The question here is which pressure gives Nb2AlC (P6_3/mmc) a lattice parameter a of 3.10 Å, to within 0.01 Å. Calculations with PBE, run in the unnamed code, are used to answer it. Calculations are available only at the following settings: 0, 3, 6 and 12 GPa.

At 0 GPa, the starting point, the calculation gives 3.12 Å.

The value so far is too high. Since pressure usually shortens the lattice parameters, the next run moves to 6 GPa, which gives 3.08 Å.

Assuming a straight-line dependence through the last two runs, the target would be met at about 3.0 GPa. At 3 GPa, the nearest available setting, the result is 3.10 Å.

This value satisfies the tolerance, so the protocol stops at this point.